Using PBEsol in Quantum ESPRESSO, I searched for the biaxial strain in the (010) plane at which the in-plane stress of Hf3NbN4 (C2/m) equals 6.119 GPa, within a tolerance of 1.000 GPa. Please keep in mind that the runs are restricted to -2.4, -1.2, +1.2 and +2.4 %.

The calculation at +2.4 %, the first of the series, gave 12.456 GPa.

With the result too high, I relied on the fact that more stretching needs more tensile stress. That points towards +1.2 %, which gave 6.579 GPa.

With this result the target is met within the tolerance, after two runs.